## Which of the crystals of three elements meets a target minimum direct gap

Calculations with r2SCANh in VASP 6.6.1 search 10 crystals of three elements for a minimum direct gap of 1.81 eV, within 0.20 eV, one candidate at a time. All calculations start from structures that PBE had already relaxed.

Each candidate's mean atomic mass is known in advance, as the following table shows.

| candidate | structure | mean atomic mass (u) |
|---|---|---|
| Ga2PN | P-4m2 | 46 |
| Sr4As2O | I4/mmm | 74 |
| GaIn3N4 | P-43m | 59 |
| MgZn2O3 | P3m1 | 34 |
| LiGaO2 | P6_3/mmc | 27 |
| ZrTiSe4 | P2_1 | 76 |
| ZnSnSb2 | I-42d | 107 |
| TaAlO4 | P-4m2 | 45 |
| AlInO3 | P6_3/mmc | 38 |
| AlGa2Sb3 | P6_3mc | 89 |

Among crystals of three elements, a higher mean atomic mass mostly goes with a smaller minimum direct gap, as earlier results show. The search uses this to pick candidates.

We begin with AlInO3 and obtain 3.93 eV. That is too high, so the next candidate has a higher mean atomic mass: ZrTiSe4, at 76 u. It gives 1.13 eV. From the last two results, a linear estimate places the target at a mean atomic mass of about 67 u. We choose Sr4As2O, whose mean atomic mass of 74 u is nearest, and obtain 2.13 eV. This search ends without success. Judging by the guiding rule and the results to date, the wanted crystal should show a mean atomic mass from 74 u to 76 u. The candidates not yet tried all lie outside that interval. The closest value comes from Sr4As2O: 2.13 eV.